The aim was to find which of 14 crystals that contain aluminium has a Young's modulus of 212.19 GPa, within 3.00 GPa. Candidates were calculated one after another using PET-OMAD-S in UPET.

For each candidate, the formation energy has been calculated previously. The values are collected below.

| candidate | structure | formation energy (eV/atom) |
|---|---|---|
| Al2InAs2N | I-4m2 | −0.3541 |
| Al2In4SbP5 | Pm | −0.2553 |
| Al2GaSb2P | Cm | −0.2227 |
| TiAl | P-3m1 | −0.1538 |
| AlIn3SbAsP2 | Cm | −0.1847 |
| Ba2SrAl3Ge3H3 | R3 | −0.5494 |
| Al2AsP | Pmn2_1 | −0.4971 |
| Al5As2P3 | R3m | −0.5067 |
| Al2Ga2SbAs3 | Pm | −0.2988 |
| AlIn5Sb4As2 | Pm | −0.1144 |
| Al6As2PN3 | Cm | −0.7039 |
| Al7In | P4/mmm | 0.0728 |
| Al2InN3 | P3m1 | −0.8922 |
| SrAlGeH | P3m1 | −0.5447 |

The search is guided by a trend seen in earlier results for crystals that contain aluminium. In these, a higher formation energy is mostly accompanied by a lower Young's modulus.

Al2AsP was calculated first and gave a Young's modulus of 99.41 GPa. Since the value was below the target, we chose a crystal with a lower formation energy. The choice was Al2InN3, at −0.8922 eV/atom, which gave 214.21 GPa. It is therefore the crystal that was looked for. The search required two runs.